Calculations with PBE, run in GPAW 26.7.0, can tell us at which biaxial strain in the (100) plane the maximum atomic spin moment of HfTiWMoO8 (Pmmm) comes to 1.363 μB, within a tolerance of 0.010 μB. The calculations can only be carried out at a fixed set of settings, namely -1, 0, +1 and +2 %.

At 0 %, the starting point, the result is 1.417 μB. Since the result lies above the target and one run says nothing about the trend, a second run follows at -1 %. The result is 1.533 μB. Moving in that direction did not help, so we try +2 % on the opposite side and obtain 1.270 μB. A linear estimate from the last two runs puts the target near +0.9 %. The nearest setting we can use is +1 %, and it yields 1.367 μB. The target of 1.363 μB has now been reached closely enough, and the search finishes after four runs.